Finding a crystal with a chosen band gap among crystals of space group P1

Question: which of 12 crystals of space group P1 reaches a band gap of 0.94 eV, within 0.06 eV? I answer it one calculation at a time, with LDA in SIESTA 5.4.2. I relaxed all crystal structures with r2SCAN before these calculations. I already have the mean atomic mass for each candidate. It is listed here:

\begin{tabular}{lr}
\hline
candidate & mean atomic mass (u) \\
\hline
Y2Sc4AlGaN8 & 35.40 \\
KNaLi6Pb2O8 & 35.90 \\
Zn5CdW2N8 & 57.44 \\
AlCuS2 & 38.66 \\
Nb2PtIrW2Mo2 & 141.59 \\
AlGa7In4As6P6 & 67.07 \\
Mg2InCuSe4 & 67.86 \\
Hg2GeSnSb3P & 123.60 \\
Al5Ga3In4As6P6 & 59.95 \\
Si3Ge2Sn3 & 73.21 \\
Sc4AlGa2BN8 & 29.32 \\
Hg2GeSnBi3P & 156.30 \\
\hline
\end{tabular}

I rely on a trend seen in earlier results for crystals of space group P1: a higher mean atomic mass usually means a smaller band gap. Al5Ga3In4As6P6 comes first. It gives 0.64 eV. Below target. The next choice is AlCuS2, with a lower mean atomic mass of 38.66 u, giving 0.96 eV. This is the crystal I was looking for.